### Searching crystals that contain zirconium for a target band gap

Which of 12 crystals that contain zirconium has a band gap of 0.6 eV, within 0.1 eV? You calculate the band gap for one candidate at a time with PBE in GPAW. We start from known values. The next table gives the mean nearest-neighbour distance of each candidate from earlier work.

| candidate | structure | mean nearest-neighbour distance (Å) |
|---|---|---|
| ZrPb3 | I4/mmm | 3.1984 |
| ZrTiPb2O6 | Imm2 | 2.0371 |
| ZrV2 | cubic Laves | 2.7510 |
| ZrTiS4 | P4/nbm | 2.3990 |
| Zr2SiC | Pmm2 | 2.4459 |
| K2MgZrO4 | F-43m | 2.3720 |
| ZrPtGe | half-Heusler | 2.6829 |
| Zr3Zn | Pmm2 | 3.0250 |
| ZrHfSO3 | Amm2 | 2.1859 |
| Sr2ZrHfO6 | C2/m | 2.1853 |
| ZrCoP | P-62m | 2.4699 |
| Sr2ZrSnS6 | P-3m1 | 2.6725 |

We pick candidates with a simple rule that holds for crystals that contain zirconium: a larger mean nearest-neighbour distance usually comes with a smaller band gap. First you compute ZrTiPb2O6 and get 2.4 eV. Since the value exceeds the target, ZrCoP comes next, with a larger mean nearest-neighbour distance of 2.4699 Å. It gives 0.0 eV. The last two points suggest, on a straight line, a mean nearest-neighbour distance of roughly 2.3617 Å. Among the remaining crystals K2MgZrO4 is closest, at 2.3720 Å. Its result is 2.0 eV. From a linear estimate, the target sits at a mean nearest-neighbour distance of about 2.4405 Å. Zr2SiC, with 2.4459 Å, is the nearest candidate left and gives 0.0 eV. A straight line through the last two results puts the target at a mean nearest-neighbour distance of about 2.4237 Å. Of the candidates left, ZrTiS4 comes nearest with 2.3990 Å, and it gives 0.3 eV. After five runs, the search stops. The results and the search rule put the mean nearest-neighbour distance of the wanted crystal between 2.3720 Å and 2.3990 Å. No untried candidate falls in this window, so the search returns no crystal. Of all results, ZrTiS4 comes closest, with 0.3 eV.